## The band gap of crystals that contain aluminium and the search for a target value

Which of 10 crystals that contain aluminium has a band gap of 1.51 eV, within 0.10 eV? To answer this, we run PBEsol calculations in SIESTA, one candidate at a time. The crystal structures come from an earlier relaxation with r2SCAN. The following table gives the mean atomic mass for each candidate, which is known before the search.

| candidate | mean atomic mass (u) |
|---|---|
| HfAl2 (P6_3/mmc) | 77.48 |
| AlCu7 (Fm-3m) | 58.98 |
| Sr2AlInSn2 (P6_3mc) | 92.41 |
| TiNbAlC (P6_3mc) | 44.94 |
| Ga3AlN4 (P3m1) | 36.52 |
| Al2Ga3InN6 (P-4m2) | 38.50 |
| LuYAl2O6 (P2_1/c) | 41.38 |
| Ga3AlN4 (Pm) | 36.52 |
| AlAuS2 (R-3m) | 72.02 |
| Al2Ga4Sb3P3 (P3m1) | 65.92 |

The choice follows a trend from earlier results. In crystals that contain aluminium, the band gap is mostly smaller when the mean atomic mass is higher.

The search opens with Ga3AlN4 (Pm), which gives 2.49 eV. Because the result is too high, we move to a higher mean atomic mass and choose AlCu7 (58.98 u). Its result is 0.00 eV. A straight line through the last two results places the target at a mean atomic mass of about 45.36 u. Of the remaining candidates, TiNbAlC comes closest (44.94 u), and it gives 0.00 eV. Since the last value is too low, the next candidate is Al2Ga3InN6, with a lower mean atomic mass of 38.50 u. We obtain 1.57 eV. The search stops here, after four runs, because this crystal meets the target closely enough.